**Finding a crystal with a set elastic constant C13 among crystals that contain iodine**

Out of 10 crystals that contain iodine, we want the one with an elastic constant C13 of 10.52 GPa within 0.90 GPa. The elastic constant C13 comes from PBE calculations in VASP, done candidate by candidate. Before starting, it helps to have the formation energy of each candidate at hand. These values come from earlier calculations:

```
candidate   structure  formation energy (eV/atom)
KSrI3          P4/mbm                     −1.7001
KTlI2          P4/mmm                     −1.1223
Hf2Si2PI         P4mm                     −0.6149
Hf2Sn2PI         P4mm                     −0.2785
RbNaHI           P4mm                     −0.7812
CsRbI2           R-3m                     −1.6377
NaLaAsI        P4/mmm                     −1.2687
CsRbICl          P4mm                     −1.7794
Mg2CdPI2Cl     P4/mmm                     −0.7132
NaCuI2         P4/mmm                     −0.6068
```

A useful guide for crystals that contain iodine: in earlier results, a higher formation energy mostly came with a higher elastic constant C13. We choose candidates with this in mind.

1. We begin with CsRbI2 and obtain 7.15 GPa.
2. Below target, so we go to NaLaAsI, whose formation energy is higher at −1.2687 eV/atom. Result: 10.91 GPa.

That meets the target of 10.52 GPa within the tolerance, and the search stops here.